**Searching among crystals of space group R3m for a target mean nearest-neighbour distance**

We have 11 crystals of space group R3m and want one with a mean nearest-neighbour distance of 2.461 Å, give or take 0.020 Å. The mean nearest-neighbour distance is calculated with SCAN, using VASP 6.6.1, for one crystal at a time.

We do know one thing in advance: the mean atomic mass of each candidate, listed below.

```
candidate  mean atomic mass (u)
AlInO3                       38
LuAlO3                       50
Si3Ge                        39
Pb5Se4S                     138
MgGeN2                       31
MgSiN2                       20
MgSnN2                       43
TiN                          31
SiGe2Sn                      73
Ge9Pb                        86
Ta3C2                       113
```

Earlier results for crystals of space group R3m show that those with a higher mean atomic mass mostly have a larger mean nearest-neighbour distance. We use this to guide the choice.

The search starts at MgSnN2, and the mean nearest-neighbour distance we obtain is 2.046 Å.

The result is below the target, so the next candidate should have a higher mean atomic mass. We take Ge9Pb, whose mean atomic mass is 86 u, and get 2.487 Å.

From the last two results, a straight line suggests a mean atomic mass of roughly 83 u. Among the candidates still open, SiGe2Sn is closest with 73 u. It gives 2.463 Å.

This crystal meets the target of 2.461 Å within the tolerance, so it is the one we were looking for. The search took three runs.